# Screening films with (100) faces for a wanted ionisation energy

Which of these 17 films with (100) faces has an ionisation energy of 6.38 eV, to within 0.10 eV? We work through them one at a time with PBEsol in GPAW.

Before starting, it helps to have the band gap of each candidate at hand. These values come from earlier calculations:

```
candidate	crystal structure	film	band gap (eV)
Zr4HfO10(100)	I4/m	8.0 Å	0.848
Cs3Rb3IBr2Cl3(100)	Cmm2	8.7 Å	3.690
TiGeO4(100)	Imm2	5.6 Å	3.760
Li3PS4(100)	I-42m	11.1 Å	2.236
RbLiSe(100)	P4/nmm	16.0 Å	2.118
CsTlP2S6(100)	Imm2	14.2 Å	1.675
PbBr2(100)	rutile	10.6 Å	2.427
CdO(100)	P4_2/mnm	6.1 Å	0.486
AlGa2Bi3(100)	I-4m2	9.0 Å	0.172
Na5Br2Cl3(100)	C2/m	9.1 Å	4.394
SiO2(100)	P4_12_12	10.0 Å	2.298
GaAlSb2(100)	P-4m2	15.2 Å	0.455
Sc2GeS4(100)	I-4m2	7.8 Å	0.592
MgSiO3(100)	C2/m	15.5 Å	3.309
Mg10Zn3Sn2O15(100)	–	13 Å, Sn at the surface	0.907
Al5As3P2(100)	Imm2	4.0 Å	2.011
Ga4InAs5(100)	I-4	13.7 Å	0.720
```

To pick candidates we lean on earlier results for films with (100) faces: those with a larger band gap mostly have a higher ionisation energy.

The first candidate is RbLiSe(100). Its ionisation energy comes out as 3.98 eV.

Since we fell short, we look for a larger band gap. Na5Br2Cl3(100), at 4.394 eV, gives 6.42 eV.

That is close enough to 6.38 eV, and this crystal is the one we were after.